We want the strain along [1-100] under uniaxial stress at which HfSe2 (CdI2 type) has a minimum direct gap of 1.06 eV, give or take 0.02 eV. The runs below use rev-vdW-DF2 in VASP 6.6.1. The choice is limited to 0, +1.5, +3 and +4.5 %, so any answer has to be one of those.

A first calculation at 0 % comes out at 1.39 eV. Too high on the first try, and that try was already at one end of the range. So the remaining candidates all lie on one side, and the next run uses +3 %, giving 1.18 eV. Fitting a straight line to the last two runs suggests +4.7 %. The closest setting on offer is +4.5 %, and the result is 1.06 eV. That is within the tolerance, so the search stops here.